### Locating the biaxial strain in the (0001) plane at which Mg5Hg3Se4S4 (R3m) attains a required in-plane stress

We sought the biaxial strain in the (0001) plane at which the in-plane stress of Mg5Hg3Se4S4 (R3m) reaches −1.473 GPa, within 0.300 GPa, using PBE calculations in VASP 6.6.1. Runs are available at -3, -1.5, +1.5 and +3 % and at no other settings.

At −3 %, the calculated value is −2.612 GPa. Because more stretching needs more tensile stress, a result that is too low points towards −1.5 %. The calculation at that setting gives −1.305 GPa.

With the target of −1.473 GPa now matched within the tolerance, the search ends after two runs. Exactly −1.473 GPa would be expected near −1.69 %, as estimated by interpolation between the runs.